# Locating a target minimum direct gap among crystals that contain gallium

The question here is which of 12 crystals that contain gallium has a minimum direct gap of 0.4 eV, within 0.1 eV. The minimum direct gap is calculated with PBEsol in VASP, one candidate at a time.

For each candidate, the mean atomic mass is known in advance, as listed here.

```json
[
  {"candidate": "MgSc2Ga2CdO8", "structure": "Pm", "mean atomic mass (u)": 35.3},
  {"candidate": "Ga3P2N", "structure": "Cc", "mean atomic mass (u)": 47.5},
  {"candidate": "GaInO3", "structure": "R32", "mean atomic mass (u)": 46.5},
  {"candidate": "Ga2O3", "structure": "R3m", "mean atomic mass (u)": 37.5},
  {"candidate": "GaInAsP", "structure": "I2_12_12_1", "mean atomic mass (u)": 72.6},
  {"candidate": "Al6GaSbAs6", "structure": "Cm", "mean atomic mass (u)": 57.4},
  {"candidate": "GaAl3As4", "structure": "P-43m", "mean atomic mass (u)": 56.3},
  {"candidate": "Ga5As2P3", "structure": "I-4m2", "mean atomic mass (u)": 59.1},
  {"candidate": "VGaO4", "structure": "C2/m", "mean atomic mass (u)": 30.8},
  {"candidate": "Al3GaInP5", "structure": "Imm2", "mean atomic mass (u)": 42.0},
  {"candidate": "Sc3Zn2Ga3CdO12", "structure": "Cm", "mean atomic mass (u)": 37.1},
  {"candidate": "AlGaInP3", "structure": "Cm", "mean atomic mass (u)": 50.7}
]
```

Earlier results help here. Among crystals that contain gallium, those whose mean atomic mass is higher mostly have a minimum direct gap that is smaller, and this guides the choice.

For Ga2O3, the first candidate, the result is 1.9 eV.

The result is too high. Following the rule of thumb, we pick GaInAsP, which has a higher mean atomic mass of 72.6 u, and obtain 0.4 eV.

This is the crystal we wanted, and the search ended after two runs.